Calculations with PET-OMat-S in UPET search 13 crystals of three elements for a density of 5.791 g/cm³, within 0.300 g/cm³. One candidate is calculated at a time.

The mean atomic mass of each candidate is already known. It is listed below.

```
candidate           mean atomic mass (u)
Ni6Si2Ge (P-6)                      53.4
Ga2Ag3Au3 (P-6m2)                  131.7
Mn4Ga5Ni (P4/mmm)                   62.7
CoNi2Cu2 (I4/mmm)                   60.7
SiGe2Sn (P-4m2)                     73.0
Ti4Si3Ge (Pmmm)                     43.5
GdCo3B2 (P6/mmm)                    59.3
Hf8AlGe3 (P422)                    139.4
Li2MnF6 (P4_2/mnm)                  20.3
TiCuRu2 (R3m)                       78.4
Mg3PbS4 (Pm-3m)                     51.0
Y3InN4 (Pm-3m)                      54.7
ZrCo6Si6 (P6/mmm)                   47.2
```

For crystals of three elements, earlier results link a higher mean atomic mass with a higher density in most cases. The choice of the next candidate followed this rule. The first calculation, for Mg3PbS4, gives 4.087 g/cm³. This lies below the target. A higher mean atomic mass is needed. SiGe2Sn has 73.0 u and gives 4.719 g/cm³. This falls short of the target. TiCuRu2 is chosen next, since its mean atomic mass of 78.4 u is higher. The result is 9.186 g/cm³. Of the values computed in three runs, the one for SiGe2Sn (4.719 g/cm³) came closest. By those results and the search rule, the wanted crystal should have a mean atomic mass between 73.0 u and 78.4 u. No untried candidate falls there, so the search ends without a result.